### Finding the strain along [001] under uniaxial stress that gives ScAlInN3 (Imm2) its target volume per atom

At which strain along [001] under uniaxial stress does the volume per atom of ScAlInN3 (Imm2) hit 10.88 Å³, within 0.01 Å³? We find out by running PBEsol calculations in GPAW. For this study, runs are limited to 0, +0.8, +1.6 and +2.4 %, with nothing in between.

First up is 0 %, giving 10.75 Å³. So far the result is too low. We know that stretching a crystal usually gives it more volume, so that points to +0.8 % as the next setting. It gives 10.79 Å³. A linear estimate from the last two points puts the target near +2.60 %, so we run the closest setting, +2.4 %, and get 10.88 Å³. The search ends here, since this is within the tolerance. Total: three runs.